**Identifying a crystal with a prescribed formation energy among crystals that contain caesium**

We searched among 11 crystals that contain caesium for one with a formation energy of -1.082 eV/atom, within 0.070 eV/atom, calculating the formation energy with r2SCAN in the unnamed code for one candidate at a time. For each candidate, the volume per atom obtained in earlier calculations is given in the table below.

| candidate | structure | volume per atom (Å³) |
|---|---|---|
| Cs2Sn2Br3Cl3 | Pmm2 | 37.7 |
| Cs2LiLaI6 | Fm-3m | 45.9 |
| Cs2AsPH4O8 | Pm | 15.0 |
| Cs2AuSbBr6 | P4/mmm | 35.9 |
| Cs3La3Si2I4 | Cc | 45.5 |
| ThCs2F6 | P-62m | 19.4 |
| Cs6BrCl3O | R-3c | 40.0 |
| Cs2PtCl4 | P4/mmm | 37.4 |
| Cs3RbF4 | Pm-3m | 26.1 |
| Cs2RbGe3I9 | P-3m1 | 41.7 |
| CsLiWO4 | F-43m | 21.5 |

The choice of candidates was guided by earlier results for crystals that contain caesium, in which a larger volume per atom mostly goes together with a higher formation energy.

1. For the first candidate, Cs2AuSbBr6, we obtain a formation energy of -1.209 eV/atom.
2. As the value lies below the target, the search continued with Cs2PtCl4, which has a larger volume per atom of 37.4 Å³ and gives -1.621 eV/atom.
3. Against the rule of thumb, Cs2PtCl4 yields a value further from the target, so the volume per atom alone cannot account for the trend. We continued with the candidates still left. As the value lies below the target, the search continued with Cs3La3Si2I4, which has a larger volume per atom of 45.5 Å³ and gives -1.128 eV/atom.

This candidate is accordingly the crystal in question, which brought the search to an end.